The question here is at which strain along [110] under uniaxial stress the volume per atom of GaCuSe2 (I-42d) reaches 21.549 Å³, to within 0.008 Å³. We answer it with revPBE+D3(BJ) calculations in CP2K 2026.2. Only a fixed set of settings is available for the runs, namely -0.5, 0, +0.5 and +1 %.

Our first calculation is at −0.5 %. The result is 21.488 Å³. The result so far is too low. Since stretching a crystal usually gives it more volume, the next setting should lie on the side that corrects this, so we ran +0.5 %, which gave 21.570 Å³. The target lies between the results at −0.5 % and +0.5 %, so we next try 0 %, which lies between them. It gives 21.529 Å³. The search ends without a setting that meets the target. The target of 21.549 Å³ lies between the results for 0 % and +0.5 %, which are neighbouring settings, but neither result is within the tolerance. The closer of the two is 0 %, with 21.529 Å³. A straight line between the two results reaches the target at about +0.24 %.